Goal: among 11 crystals that contain tin, find one with a band gap of 2.1 eV (tolerance 0.1 eV). Each candidate is calculated separately in VASP at the LDA level. Relaxation of the structures was done separately, with PBE, before the runs listed here. The mean atomic mass, already known, is listed for each candidate:

| candidate | structure | mean atomic mass (u) |
|---|---|---|
| Sr2TiSnO6 | P4/mcc | 44 |
| K2SrSnCl6 | P4/mmm | 50 |
| GeSn | zinc blende | 96 |
| Ba3Zr2SnO9 | Cmmm | 57 |
| SiGeSnN4 | Cm | 39 |
| Ga2Ni3Sn2 | Cm | 79 |
| SrSn2PbO6 | P4/mmm | 63 |
| GeSnPb2 | P3m1 | 151 |
| Ba3Ti2SnO9 | Cmmm | 51 |
| Sr2ZrSnO6 | P4/mbm | 48 |
| Cs2SnI3Br3 | Fmm2 | 112 |

Earlier results for crystals that contain tin show that those with a higher mean atomic mass mostly have a smaller band gap. This guides the choice. Starting with Sr2TiSnO6, the band gap comes out at 2.4 eV. The result is above target. Next comes Ba3Ti2SnO9, whose mean atomic mass is higher at 51 u, and it gives 2.1 eV. This crystal fits the target, and the search ends after two runs.